The task is to find the strain along [001] under uniaxial stress at which the volume per atom of Si4Ge3SnC2 (Cm) reaches 17.524 Å³, within 0.020 Å³. We answer this with PBE calculations in VASP. In this workflow the setting can take the values -2, -1, 0, +1 and +2 % and nothing in between.

The first run, at 0 %, gives 17.416 Å³. The current value is too low. Since stretching a crystal usually gives it more volume, the next setting has to lie on the side that corrects this, which is +2 %. It gives 17.629 Å³. Fitting a straight line to the last two runs places the target at about +1.0 %. We take +1 %, the nearest available setting, which yields 17.520 Å³. That is close enough to 17.524 Å³ to fall within the tolerance, and the search stops after three runs.